Among 13 crystals of space group F-43m that contain oxygen, a crystal with a density of 2.3 g/cm³ within 0.2 g/cm³ is sought. The candidates are calculated one after another with PBEsol+U in VASP. The following table gives the mean atomic mass of every candidate, which is known in advance.

| candidate | mean atomic mass (u) |
|---|---|
| BaSrZnTeO6 | 51 |
| ZnGa4CdO8 | 42 |
| MgZnCo4O8 | 32 |
| CaSO4 | 23 |
| MgZnIr4O8 | 70 |
| SiCO4 | 17 |
| ZnAl4CdO8 | 30 |
| SnSiO4 | 35 |
| BaSrZrTiO6 | 46 |
| HgSO4 | 49 |
| SiGeO4 | 27 |
| MgZnRh4O8 | 45 |
| TiSiO4 | 23 |

Earlier results for crystals of space group F-43m that contain oxygen show that those with a higher mean atomic mass mostly have a higher density. This trend was used to guide the choice of candidates.

1. Calculation of SnSiO4 as the first candidate yields 2.6 g/cm³.
2. The result lies above the target. Accordingly, MgZnCo4O8, whose mean atomic mass of 32 u is lower, is calculated next and gives 5.9 g/cm³.
3. The value for MgZnCo4O8 does not follow the rule of thumb and lies further from the target. Other factors besides the mean atomic mass must therefore play a role, and the search goes on. To lower the result, a crystal with a lower mean atomic mass is selected: SiCO4 (17 u). Its calculation yields 2.2 g/cm³.

The target of 2.3 g/cm³ is reached within the tolerance, and the search was completed after three runs with this crystal.